At what biaxial strain in the (001) plane would the density of states near the Fermi level of Ba2IrO4 (I4/mmm) reach 0.603 states/eV per atom, within 0.004 states/eV per atom? Calculations with MS-B86bl in VASP were used to find out. Only a fixed set of settings was available for the simulations: -1, 0, +1 and +2 %.

The search began at 0 %, which gave 0.542 states/eV per atom.

The value was below the target, but one run gave no direction, so the next was made at -1 %, giving 0.519 states/eV per atom.

The last two runs, joined by a straight line, pointed to roughly +2.7 %. At +2 %, the closest setting on offer, the result was 0.603 states/eV per atom.

This result fell within the tolerance, so no further runs were needed. In all, the search took three runs.